The target is a minimum direct gap of 1.73 eV, within 0.06 eV, among 11 crystals that contain indium. We evaluate the candidates singly with rSCAN in GPAW. From earlier calculations, the formation energy of each candidate is known:

```
candidate	formation energy (eV/atom)
In2AsP (R3m)	-0.38
AlInAs2 (P3m1)	-0.49
Ga5InAs6 (P3m1)	-0.43
AlInCu2O4 (P-3m1)	-1.69
In4As3P (Amm2)	-0.38
InP (zinc blende)	-0.38
GaInCu2O4 (P-3m1)	-1.37
InBSbP (P3m1)	0.05
Al2GaInN4 (P3m1)	-0.91
In3SbP2 (I-4m2)	-0.29
AlInP2 (P3m1)	-0.55
```

The search draws on earlier results for crystals that contain indium, in which the minimum direct gap is mostly smaller where the formation energy is higher.

1. The search starts with InBSbP and yields 0.71 eV.
2. Since the value lies below the target, we choose a lower formation energy and calculate Al2GaInN4 (-0.91 eV/atom), which gives 1.72 eV.

The search therefore ends with this crystal after two runs.